Search among crystals that contain tantalum for a target effective hole mass

To find which of 11 crystals that contain tantalum reaches an effective hole mass of 1.077 mₑ within 0.060 mₑ, we ran LDA calculations in GPAW 26.7.0, one candidate at a time. Structure relaxation had been done in advance, with PBEsol. Each candidate's band gap had been calculated earlier. These values are given below.

| candidate | structure | band gap (eV) |
|---|---|---|
| Sr2TaAlO6 | P4/mmm | 0.991 |
| TaNbN2 | Imm2 | 0.390 |
| TaVO5 | P2_1/m | 1.399 |
| Ca3Ta4SnO14 | R-3m | 1.266 |
| CaTa2SnO7 | Imma | 1.008 |
| YTaSi2O8 | I-4m2 | 3.383 |
| TaVS5 | P2_1/m | 0.447 |
| YTaGe2O8 | I-4m2 | 3.581 |
| YTaO4 | Cmmm | 2.631 |
| Li2TaNbO6 | P4/m | 1.975 |
| Ba2TaAlO6 | P4/mmm | 0.798 |

For crystals that contain tantalum, earlier results indicated that the effective hole mass is mostly larger where the band gap is larger. The choice was guided by this.

1. The search began with TaVO5. Its effective hole mass was 2.515 mₑ.
2. The value was above the target. We moved to a smaller band gap and took TaNbN2 (0.390 eV), which gave 0.162 mₑ.
3. The last two results, on a straight line, pointed to a band gap of about 0.782 eV. Among those left, Ba2TaAlO6 (0.798 eV) was nearest. Its result was 1.357 mₑ.
4. Joining the last two results by a straight line gave a band gap of about 0.702 eV. We took TaVS5, the nearest remaining candidate at 0.447 eV, and got 1.061 mₑ.

It was within the tolerance, so this crystal was the one sought and the search stopped.